In this exercise I search 8 films with (010) faces for an electron affinity of 3.8 eV, within 0.1 eV, calculating one candidate at a time with LDA in SIESTA 5.4.2. For the structures themselves I relied on a prior relaxation with HSE06. From earlier calculations I already know the band gap of every candidate:

```
candidate        crystal structure    film  band gap (eV)
SrN6(010)                     Fddd  14.4 Å           3.37
Mg2CdSe3(010)                   Cc   6.3 Å           2.21
CaAl2O4(010)                P2_1/m   5.7 Å           4.00
Al2BAs3(010)                  Imm2  17.1 Å           0.58
SnPb4TeSe4(010)                R3m   8.7 Å           0.92
Li3AlGa2O6(010)                 Cm   4.6 Å           2.27
SrCa4O5(010)                  C2/m   6.8 Å           2.53
Ga2O3(010)                    Pbcn   7.5 Å           0.95
```

For films with (010) faces, a larger band gap has mostly gone with a smaller electron affinity in earlier results, and this guides my choice.

I start with SrN6(010). The calculation gives 2.6 eV.

I need a higher value, so I go to a crystal with a smaller band gap. For SrCa4O5(010), with 2.53 eV, I get 0.8 eV.

The rule of thumb fails for SrCa4O5(010), whose result moved away from the target. Clearly band gap does not decide everything. I continue. Since the value is too low, I move to Al2BAs3(010), whose band gap is smaller at 0.58 eV. The result is 4.2 eV.

A straight line through the last two results puts the target at a band gap of about 0.81 eV. Of the candidates left, SnPb4TeSe4(010) comes nearest (0.92 eV), and it gives 3.8 eV.

I have found my crystal. SnPb4TeSe4(010) comes to 3.8 eV, after four runs in total.